Aim: find the biaxial strain in the (110) plane at which HfTiO4 (P-42_1m) has a mean nearest-neighbour distance of 1.973 Å, within 0.001 Å, using PET-OMat-S+D3(BJ) in UPET. Calculations can be done at -2.4, -1.6, -0.8 and 0 % and at no other settings.

At 0 %, the first run gives 1.981 Å. The current result is too high. This points to -0.8 %, because stretching a crystal usually moves its atoms apart, and the run at -0.8 % gives 1.973 Å. The result is within tolerance, which ends the search after two runs.